This section describes a search among 11 crystals that contain scandium for a maximum zone-centre phonon frequency without LO shift of 474.7 cm⁻¹ (tolerance 20.0 cm⁻¹). Candidates were calculated sequentially with PET-OMAD-S in UPET.

Each candidate's volume per atom is already known from earlier calculations, and the values are tabulated as follows.

```
candidate      structure  volume per atom (Å³)
ScNiBi      half-Heusler                19.518
Sc7AlN8             Cmmm                10.809
Sc2Ta2GaAs          F222                17.620
YScGaN3             Imm2                11.747
ScGaO3               R3c                10.590
NaScPd2           P4/mmm                18.352
Sc2Zn2P2C          P-6m2                16.546
ScAl2Ga3N6         P-4m2                11.516
ScPd2Sn          Heusler                17.082
Sc3AlN4           I4/mmm                10.523
Cs2NaScF6          Fm-3m                17.005
```

Earlier results for crystals that contain scandium show that those with a larger volume per atom mostly have a lower maximum zone-centre phonon frequency without LO shift, and this trend was used to guide the choice of candidates.

1. The first calculation, for ScAl2Ga3N6, yields a maximum zone-centre phonon frequency without LO shift of 763.1 cm⁻¹.
2. Since the result is too high, a candidate with a larger volume per atom was selected, namely Sc2Zn2P2C (16.546 Å³), which gives 718.7 cm⁻¹.
3. Being above the target, this result points to a larger volume per atom. ScNiBi, with 19.518 Å³, was therefore calculated next and gives 227.6 cm⁻¹.
4. A linear estimate from the two most recent results places the target near a volume per atom of 18.023 Å³. The nearest remaining candidate is NaScPd2, with 18.352 Å³, which yields 245.0 cm⁻¹.
5. Being below the target, this result points to a smaller volume per atom. Cs2NaScF6, with 17.005 Å³, was therefore calculated next and gives 477.4 cm⁻¹.

Its value matches the target of 474.7 cm⁻¹ within the tolerance, so this is the crystal being looked for.